# Which pressure gives BaSrPt2O6 (P-6m2) the wanted volume per atom

To find the pressure that gives BaSrPt2O6 (P-6m2) a volume per atom of 14.52 Å³ within 0.06 Å³, I ran MACE-MPA-0+D3(BJ) calculations in MACE. Runs are possible only at 0, 2.5, 5 and 7.5 GPa.

The first run, at 0 GPa, gives 14.97 Å³. The value so far is too high. Since pressure lowers the volume per atom, the next run was 5 GPa, which gave 14.15 Å³. The last two runs give a linear estimate of about 2.7 GPa. The next run is at 2.5 GPa, the nearest setting, and gives 14.53 Å³. That is within the tolerance of the target, so the search ends here.